### Finding the pressure that gives TiVGe2 (Pmmm) a chosen lattice parameter c

The lattice parameter c of TiVGe2 (Pmmm) is to be brought to 4.449 Å, within 0.005 Å, by a suitable choice of pressure. The calculations use PBEsol in VASP. The choice is limited to 0, 1.5, 3, 4.5 and 6 GPa, since these are the only settings at which runs can be made.

The search starts at 1.5 GPa, with a result of 4.473 Å. Here the value is too high, and pressure usually shortens the lattice parameters. This points to 4.5 GPa as the next setting, which yields 4.428 Å. The last two results, joined by a straight line, reach the target at about 3.1 GPa. A run at 3 GPa, the nearest setting, gives 4.450 Å. This is close enough to the target to fall within the tolerance, and the search finishes with three runs.